Volume per atom of LaB6 (Pm-3m) as a function of pressure

The aim is the pressure at which LaB6 (Pm-3m) has a volume per atom of 9.934 Å³, within 0.020 Å³. Runs with PBEsol in VASP 6.6.1 are used to find it. Runs are available only at 0, 2.5, 5 and 10 GPa.

The search starts at 0 GPa, which gives 10.070 Å³.

It is known that pressure lowers the volume per atom. The value so far being too high, 5 GPa was chosen next and gave 9.807 Å³.

A straight line through the last two runs reaches the target at about 2.6 GPa. The nearest available setting, 2.5 GPa, gives 9.935 Å³.

This is within the tolerance. The search ends after three runs.